The aim is to establish the biaxial strain in the (001) plane for which the volume per atom of K3SiF7 (P4/mbm) lies within 0.030 Å³ of 14.192 Å³. To this end, runs at several settings were made with r2SCAN in VASP 6.6.1. Calculations can be performed only at the following settings: -2.25, -1.5, -0.75 and 0 %.

At 0 %, the starting point, the result is 14.530 Å³. At this stage the result is too high. It is known that stretching a crystal usually gives it more volume, and the search therefore moves to −0.75 %, where the value is 14.389 Å³. On a linear estimate from the preceding two runs, the target should be met near −1.80 %. The next run is at −1.5 %, the nearest setting available, and gives 14.246 Å³. The direction was right, the distance too small. A run at −2.25 %, beyond the last setting, gives 14.109 Å³. No available setting meets the tolerance. The results for −2.25 % and −1.5 %, which are neighbours, enclose the target of 14.192 Å³, and linear interpolation between them places it at about −1.80 %. The nearest result is that of −1.5 %, namely 14.246 Å³.